I ask at which share of W replaced by Ta the density of PtW3 (Pm-3n) reaches 18.938 g/cm³, within 0.090 g/cm³, and answer it with BEEF-vdW calculations in VASP. For this question I am restricted to runs at 0, 16.7, 66.7, 83.3 and 100 %.

The run at 83.3 % comes first and gives 17.726 g/cm³. The value is below the target. A single run does not tell me the direction, so I try 66.7 % next and get 18.026 g/cm³.

Drawing a straight line through the two latest results, I expect the target at roughly 16 %. The nearest setting I can use is 16.7 %. It gives 18.972 g/cm³. This result lies close enough to 18.938 g/cm³, and the search ends after three runs.